Finding the biaxial strain in the (001) plane that gives TiMoTe4 (P4/mmm) a chosen mean nearest-neighbour distance

At which biaxial strain in the (001) plane does the mean nearest-neighbour distance of TiMoTe4 (P4/mmm) equal 2.892 Å, within 0.002 Å? Calculations with PBEsol in GPAW settle it. Settings are fixed in advance. They are -1.5, -0.75, 0, +0.75 and +1.5 %, and runs are possible at these only.

At 0 %, the first calculation gives 2.884 Å. The value so far is too low. It is known that stretching a crystal usually moves its atoms apart. The next setting is therefore +1.5 %. It gives 2.898 Å.

The last two runs suggest, on a straight line, a setting of about +0.86 %. The nearest available one is +0.75 %. At +0.75 %, the value is 2.891 Å. That is close enough to 2.892 Å. No further runs are needed.